Target for this series: a band gap of 4.80 eV for Ta2O5 (C2/c), within 0.01 eV, by adjusting the pressure. Calculations are done with HSE06 in the unnamed code. The structures used here are those obtained from a relaxation with r2SCAN. It should be recorded that runs were possible at 0, 3, 6 and 9 GPa and at no other settings.

The series began at 0 GPa, with a result of 4.73 eV.

Since the first run already sat at the end of the range and fell short of the target, the only settings left to test are on the opposite side. Setting 3 GPa was taken next and gave 4.80 eV. The result agrees with the target of 4.80 eV within the tolerance, so no further runs are needed. The search took two runs.